Among 14 crystals of space group P3m1 we look for a crystal whose maximum zone-centre phonon frequency without LO shift is 212.49 cm⁻¹ to within 30.00 cm⁻¹. Each candidate is calculated separately with PET-OMat-S, using UPET. The table below gives the volume per atom of every candidate, taken from earlier calculations.

```
candidate	volume per atom (Å³)
Al6SbN5	13.1
Y3Sc2GaN6	12.8
Mg4TiSiO8	11.2
GePbAsN	19.9
AlGaBAs3	20.4
Ga2PN	16.1
GaB2PN2	9.9
Mg3Zn5SeS7	21.7
CuAgAu3Sn3	22.0
CoNiPBr	18.3
TiWC	12.7
Cd6Te3Se2S	32.4
Ta3NbAl8	15.8
Ni4Cu5Sn3	13.7
```

For crystals of space group P3m1, earlier results suggest that a larger volume per atom usually comes with a lower maximum zone-centre phonon frequency without LO shift, so the choice follows that trend. First, Ta3NbAl8 is calculated, with a maximum zone-centre phonon frequency without LO shift of 546.90 cm⁻¹. This is too high, so a crystal with a larger volume per atom is taken next: CuAgAu3Sn3, with 22.0 Å³. It gives 204.15 cm⁻¹. With a result this close to 212.49 cm⁻¹, this crystal is the one looked for, and the search is complete.